The search concerns GaP (zinc blende) and asks which biaxial strain in the (110) plane brings its strain normal to the plane to -0.502 %, within 0.100 %. The answer is obtained from PW91 calculations in GPAW 26.7.0. Calculations are available only at -2, -1, +1 and +2 %.

Initially, a run is made at +2 %. It returns -0.996 %. So far the result is too low. It is known that a crystal that is stretched in a plane usually gets thinner across it. The search therefore moves to -1 %, and the result there is 0.578 %. A straight line through the two most recent results suggests the target near +1.1 %. The closest available setting is at +1 %, and there the value is -0.524 %. With this result inside the tolerance, the search is complete after three runs.